Exercise: which of 11 crystals that contain silicon has a band gap of 3.32 eV, within 0.20 eV? The band gap is calculated one candidate at a time with MS2 in VASP. These calculations start from structures relaxed with PBEsol.

For all candidates, the mean atomic mass is available beforehand:

| candidate | structure | mean atomic mass (u) |
|---|---|---|
| HfSi3C4 | P-4m2 | 38.85 |
| CoPd5Si2Ge | Amm2 | 79.98 |
| Si3Ge2Sn | Imm2 | 58.04 |
| Ge2SiN4 | Pm | 32.77 |
| Ta3SiC4 | P-43m | 77.37 |
| Si4GeC5 | I-4 | 24.50 |
| Co2PtSi6 | P-3m1 | 53.50 |
| Ti5NiSiPbB | Pm | 60.46 |
| SiO2 | P4_12_12 | 20.03 |
| SiC | rock salt | 20.05 |
| Si2CO6 | C222 | 18.24 |

The choice is guided by a trend seen in earlier results for crystals that contain silicon: a higher mean atomic mass mostly comes with a smaller band gap. For HfSi3C4, the first candidate, the calculation gives 0.87 eV. The result falls short of the target. We therefore choose Si2CO6, whose mean atomic mass is lower (18.24 u), and obtain 6.40 eV. The line through the two most recent results reaches the target near a mean atomic mass of 29.72 u. We take Ge2SiN4 (32.77 u) and obtain 3.18 eV. The result meets the target of 3.32 eV, so this is the crystal that was looked for.